# Selecting from films with (110) faces that contain oxygen by ionisation energy

Target: an ionisation energy of 5.2 eV ± 0.1 eV, sought among 10 films with (110) faces that contain oxygen. Each candidate is a separate PBE calculation in CP2K 2026.2. Previous calculations supply the band gap of each candidate, shown in the table that follows.

```
candidate       crystal structure                     film  band gap (eV)
Ge6P2N4O3(110)                  –    9 Å, P at the surface            0.6
SnO2(110)                   I-42d                   10.3 Å            1.7
NbCrO4(110)                I4_1md                    4.7 Å            0.9
HfO2(110)                P4_2/mnm                   13.8 Å            3.8
ZrHfO4(110)                I4_1/a                    3.6 Å            3.8
In2Ge2O7(110)                C2/m                   16.0 Å            1.4
TiO2(110)                P4_2/mnm                    6.5 Å            2.3
CaZn2CdO4(110)                  –   9 Å, Ca at the surface            0.2
Mg2As2O7(110)                C2/m                   10.3 Å            3.0
Zn2NiO3(110)                    –  10 Å, Ni at the surface            0.3
```

The choice was guided by earlier results for films with (110) faces that contain oxygen: where the band gap is larger, the ionisation energy is mostly higher as well. A first calculation for SnO2(110) returns 8.0 eV. To bring the value down, a candidate with a smaller band gap is needed. CaZn2CdO4(110), whose band gap is 0.2 eV, gives 3.9 eV. Draw a straight line through the last two results. It reaches the target near a band gap of 0.7 eV. The closest remaining candidate is Ge6P2N4O3(110) (0.6 eV), and it gives 5.6 eV. Taking the last two results as points on a straight line places the target at a band gap near 0.5 eV. With 0.3 eV, Zn2NiO3(110) is the nearest remaining candidate. It gives 5.2 eV. This crystal meets the target within the tolerance, and the search finished after four runs.